Which biaxial strain in the (100) plane puts the volume per atom of Ta3NbO10 (Pm) at 14.6 Å³, allowing 0.1 Å³ either way? Runs with PET-OMAD-S in UPET 0.3.1 provide the answer. The calculations could be run only at 0, +1.5, +3 and +4.5 %.

At 0 %, the first calculation yields 13.8 Å³. The value stands too low at this point. Because stretching a crystal usually gives it more volume, the right move is clear. The search goes to +3 %. There it finds 14.3 Å³. By a linear estimate, the target lies near +4.8 %. The next run uses the closest setting, +4.5 %. It returns 14.6 Å³. The value falls within the tolerance. With three runs, the search is complete.